## Finding the pressure that gives MgSnPbBr6 (P312) a chosen maximum zone-centre phonon frequency without LO shift

We seek the pressure at which MgSnPbBr6 (P312) has a maximum zone-centre phonon frequency without LO shift of 261.4 cm⁻¹, to within 5.0 cm⁻¹, and determine it with PBEsol calculations in the unnamed code. Calculations are available only at the following settings: 0, 2, 4, 6 and 8 GPa.

The search starts at 0 GPa, where the calculation gives 201.5 cm⁻¹.

Because the opening run used a setting at the end of the range and fell short, every remaining candidate lies on a single side of it. We take 4 GPa next and obtain 261.0 cm⁻¹. The target of 261.4 cm⁻¹ is thus met within the tolerance, and the search ends.